The volume per atom of BaCaSi4 (P2/m) is to be brought to 22.864 Å³, within 0.007 Å³, by adjusting the strain along [010] under uniaxial stress. Each setting is calculated with PET-OMAD-S using UPET. Calculations are available only at the following settings: -1, 0, +1 and +2 %.

A first calculation at 0 % gives 22.782 Å³.

It is known that stretching a crystal usually gives it more volume. With the current value too low, the next run therefore uses +2 % and returns 22.863 Å³.

This meets the target: at +2 % the value is 22.863 Å³.